# Which of the crystals that contain gallium has the minimum optical phonon frequency we want

Which of 13 crystals that contain gallium has a minimum optical phonon frequency of 131 cm⁻¹, to within 4 cm⁻¹? To find out, the minimum optical phonon frequency is calculated for one candidate at a time with PBEsol in the unnamed code.

Earlier calculations already give the volume per atom of each candidate, as the table below shows.

| candidate | structure | volume per atom (Å³) |
|---|---|---|
| Al5Ga3Sb4As4 | Cm | 26.32 |
| Sr2CaGa3Ge3H3 | R3 | 18.03 |
| VGaC2 | P3m1 | 11.51 |
| GaIn3N4 | P-43m | 14.37 |
| AlGaSbP | Pm | 24.28 |
| Al2GaN3 | Cmc2_1 | 10.77 |
| Ga3InBSb5 | R3m | 27.47 |
| NbGaN2 | P3m1 | 12.36 |
| Rb4VGaF12 | P-3m1 | 17.14 |
| Ga2Te3 | Imm2 | 30.63 |
| Ga2In4As3N3 | P3m1 | 19.60 |
| Ga3SbAsP | Imm2 | 23.59 |
| Y2GaInN4 | R3m | 12.64 |

Previous results for crystals that contain gallium suggest a useful rule: where the volume per atom is larger, the minimum optical phonon frequency is mostly lower. The search makes use of this.

1. For NbGaN2, the first crystal calculated, the minimum optical phonon frequency is 100 cm⁻¹.
2. That is too low, so the next candidate should have a smaller volume per atom: Al2GaN3, with 10.77 Å³. It gives 133 cm⁻¹.

This is the crystal being sought, so the search ends here.